# Which biaxial strain in the (0001) plane brings the in-plane stress of KLiTa2O6 (R3) to a set value?

The task is to find the biaxial strain in the (0001) plane at which KLiTa2O6 (R3) has an in-plane stress of -3.7 GPa, within 0.5 GPa. Calculations with PBE in VASP 6.6.1 provide the answer. For this task, you pick your runs from -2.4, -1.2, +1.2 and +2.4 % and from nothing else.

You start at +1.2 % and obtain 3.6 GPa. The current value is too high. From physics we know that more stretching needs more tensile stress, so -1.2 % is the sensible next choice. It yields -1.9 GPa.

A straight line through the two latest points meets the target at roughly -2.0 %. At -2.4 %, the nearest setting, the result is -3.9 GPa. That meets the target within the tolerance. The search ends here, after three runs.